The question is which of 10 crystals of space group P4/mmm has a volume per atom of 14.07 Å³, within 0.60 Å³. The volume per atom is calculated with PET-OMat-S in UPET 0.3.1, for one candidate at a time.

The mean atomic mass is already known for all candidates. It is given in the table below.

| candidate | mean atomic mass (u) |
|---|---|
| ZrPdSi2 | 63.45 |
| Pb2SeS | 131.36 |
| Mn2FeNi | 56.10 |
| InPt5As | 166.45 |
| Sr2TaSnO6 | 57.09 |
| Mg3SnTe2S2 | 63.87 |
| AlCu2Mo3 | 73.65 |
| Ba3MgP2O | 73.46 |
| Ge2SeS | 64.07 |
| Sn2SeS | 87.11 |

For crystals of space group P4/mmm, a higher mean atomic mass mostly goes with a larger volume per atom. The search uses this as a guide.

The search begins with Mn2FeNi, which gives 10.85 Å³.

The value is too low. So the search moves to a higher mean atomic mass. The next candidate is Ba3MgP2O (73.46 u), which gives 33.20 Å³.

A straight line through the last two results puts the target at a mean atomic mass of about 58.60 u. Of the candidates left, Sr2TaSnO6 comes nearest, at 57.09 u. It gives 14.13 Å³.

So this crystal meets the target of 14.07 Å³. The search stops.